For HfPtSe2S2 (Pm), the goal is a minimum direct gap of 0.587 eV within 0.010 eV, and the strain along [010] under uniaxial stress that gives it is sought through PBEsol calculations in GPAW. All calculations start from structures previously relaxed with PBE+D3(BJ). Only the settings -3, -2, -1 and 0 % were available for the runs.

With the setting at 0 %, the first result is 0.665 eV. A value above the target came from the very first run, which used an extreme setting. Only the settings on the opposite side are left, and −2 % is tried next, giving 0.505 eV. Drawing a straight line through the last two results puts the target at about −1.0 %. Of the available settings, −1 % is nearest, and it gives 0.586 eV. With this value inside the tolerance, the search stops after three runs.